For BAs (zinc blende), we look for the share of As replaced by N that brings the volume per atom to 13.4 Å³, within 0.4 Å³. Each run uses LDA in CP2K 2026.2. We can only run calculations at 0, 25, 50, 75 and 100 %, so those are the settings we have to work with.

Our first try is at 50 %, and it comes out at 9.2 Å³. That is too low, and one run doesn't tell us which way to go, so we try 25 % next, which gives 11.1 Å³.

Good direction, too short a step. We go further, to 0 %, and get 13.2 Å³. We now hit 13.4 Å³ within the tolerance, which finishes the search after three runs.

This table collects the runs described above, in the order we did them.

| share replaced (%) | volume per atom (Å³) |
|---|---|
| 50 | 9.2 |
| 25 | 11.1 |
| 0 | 13.2 |